Screening crystals that contain titanium for a target effective electron mass

Among 13 crystals that contain titanium, the aim is an effective electron mass of 0.503 mₑ within 0.050 mₑ. Candidates are calculated one after another with PBEsol+U in SIESTA. With r2SCAN, the crystal structures had been relaxed prior to the calculations reported here. For each candidate, earlier calculations provide the band gap:

| candidate | band gap (eV) |
|---|---|
| Ba3Ti2SnO9 (P4/mmm) | 2.125 |
| TiSiO4 (P2) | 3.840 |
| Ti2SnPb3O9 (P4/mmm) | 2.067 |
| Ba3HfTi2O9 (P4/mmm) | 2.101 |
| TiO2 (P3_221) | 3.841 |
| MgTiO3 (R3c) | 3.836 |
| TiO2 (C2/m) | 3.126 |
| Ba2SrTi3O9 (Amm2) | 2.322 |
| TiSiGe2O8 (Pmmn) | 1.992 |
| BaSrTi2O6 (P4/mmm) | 2.041 |
| SrCa2Ti3O9 (Amm2) | 2.385 |
| Mg4HfTiS8 (P222_1) | 1.228 |
| TiSi2Ge4SnO16 (Pmm2) | 1.978 |

Among crystals that contain titanium, a larger band gap has mostly gone with a larger effective electron mass in earlier results, and the search uses this as a guide.

For TiSiO4, the first candidate, the result is 1.797 mₑ.

For Ba3Ti2SnO9, chosen for its smaller band gap of 2.125 eV after a result that was too high, the calculation gives 0.495 mₑ.

That is close enough to 0.503 mₑ, so the search stops after two runs.